We want the share of Mo replaced by W at which NbMo3Se8 (Pmm2) has a lattice parameter b of 12.60 Å, within 0.01 Å. To find it, runs are made with PBE+D3(BJ) in VASP. Only the settings 0, 33.3, 66.7 and 100 % are available for calculation.

A first calculation at 66.7 % yields 12.64 Å.

That is too high, and one run does not show which way to go, so a second run is made at 33.3 %. It gives 12.60 Å.

Since this is close enough to 12.60 Å, the search ends at this point.